The search covers 12 crystals of space group Pm that contain silicon, with a target density of 11.28 g/cm³ and a tolerance of 0.20 g/cm³. The density of one candidate at a time is calculated with MACE-MPA-0 in MACE. Each candidate is listed below with its mean atomic mass, which is already known.

| candidate | mean atomic mass (u) |
|---|---|
| Co3PdSi3Ge | 55.0 |
| NiPd3Pt4Si8 | 86.4 |
| Co2Pd2Si3Ge | 60.9 |
| Pd2PtIrSi2Ge2 | 100.2 |
| Ni3Pd2PtSi3 | 74.3 |
| Zr2TiNiSi4 | 50.2 |
| Zr3HfSi2C2 | 66.5 |
| TiPt7Si8 | 102.4 |
| Pd5PtSiGe2 | 100.1 |
| CoNi3Si3Ge | 49.0 |
| Si7Sn | 39.4 |
| NiPdPt6Si8 | 97.5 |

The choice of candidates follows a trend seen in earlier results for crystals of space group Pm that contain silicon, where a higher mean atomic mass mostly goes with a higher density.

First, Pd5PtSiGe2 is calculated. Its density is 10.90 g/cm³. Too low. Moving to a higher mean atomic mass, the next candidate is TiPt7Si8 (102.4 u), with a result of 11.16 g/cm³. This matches the target within the tolerance, so this crystal is the one sought.